Question: what pressure gives ZnO (rock salt) a longitudinal speed of sound of 6.340 km/s, within 0.030 km/s? The runs below use PBEsol as implemented in VASP. The settings I can compute are limited to 0, 3, 6 and 12 GPa.

My first run is at 3 GPa. It gives 6.519 km/s. The value is above the target. To find the direction, I run a second point at 12 GPa, which gives 6.973 km/s. From a straight line through the last two points, the target lies at roughly -0.5 GPa. I use 0 GPa and get 6.354 km/s. This result lies within the tolerance of the target, and I stop after three runs.